It is asked which of 11 crystals of space group Cc has a shear modulus of 33.1 GPa, within 3.0 GPa. The shear modulus is calculated with MACE-MPA-0 in MACE for one candidate at a time.

Earlier calculations provide the volume per atom for every candidate. These values are collected in the following table.

\begin{tabular}{lr}
\hline
candidate & volume per atom (Å³) \\
\hline
TaSbO5 & 12.218 \\
BaGa2O4 & 16.534 \\
Al2Ga2CO4 & 13.229 \\
SiGeCSO & 17.144 \\
YMg2PO6 & 11.777 \\
HfGeN2O & 17.125 \\
YNbCd2O6 & 15.363 \\
AlP3O9 & 12.196 \\
Al3AsP2 & 21.496 \\
GaSbSe3 & 29.993 \\
FeCoB2 & 7.749 \\
\hline
\end{tabular}

The choice is guided by a trend seen in earlier results for crystals of space group Cc: among them, a larger volume per atom mostly goes with a lower shear modulus. The search begins with AlP3O9, and its shear modulus is found to be 59.7 GPa. A crystal with a larger volume per atom is needed because the last value is too high. The choice falls on BaGa2O4 (volume per atom 16.534 Å³), which gives 32.9 GPa. Since this value lies within the tolerance, the crystal is identified as the one that was sought, two runs having been made in all.